Selection of a crystal with a given maximum zone-centre phonon frequency without LO shift from crystals that contain lithium

A maximum zone-centre phonon frequency without LO shift of 298.5 cm⁻¹, within 20.0 cm⁻¹, is looked for among 10 crystals that contain lithium. Candidates are calculated singly with PET-OMat-S in UPET 0.3.1. Values of mean nearest-neighbour distance, known for each candidate from previous calculations, are summarised in the following table.

| candidate | mean nearest-neighbour distance (Å) |
|---|---|
| Li2BeSnS4 (I-4) | 2.2460 |
| LiVNCl (P-6m2) | 2.2262 |
| Li2ZrMoO6 (R3) | 1.9523 |
| LiCuBi (half-Heusler) | 2.7530 |
| Na3Li2Cl5 (C2/m) | 2.6798 |
| LiBePS4 (I-4) | 2.1293 |
| LiLaSb2O7 (I-4m2) | 2.0575 |
| NaLiAg2Te2 (P-3m1) | 2.9485 |
| LiAlGe (P4/nmm) | 2.6292 |
| Li2MgZnH6 (Fm-3m) | 1.9588 |

Earlier results for crystals that contain lithium show that those with a larger mean nearest-neighbour distance mostly have a lower maximum zone-centre phonon frequency without LO shift. This was used to guide the choice of candidates.

The first candidate is LiVNCl, for which 599.0 cm⁻¹ is obtained. With the result above the target, LiAlGe is calculated next, as its mean nearest-neighbour distance of 2.6292 Å is larger. This yields 330.0 cm⁻¹. The linear estimate from the last two results is a mean nearest-neighbour distance of about 2.6764 Å. The remaining candidate nearest to that is Na3Li2Cl5, at 2.6798 Å, and it gave 265.0 cm⁻¹. Search outcome: no match. According to the guiding rule and the values computed so far, the wanted crystal should have a mean nearest-neighbour distance in the range 2.6292 Å to 2.6798 Å. No candidate left untested falls within this range. The closest value, 330.0 cm⁻¹, was given by LiAlGe.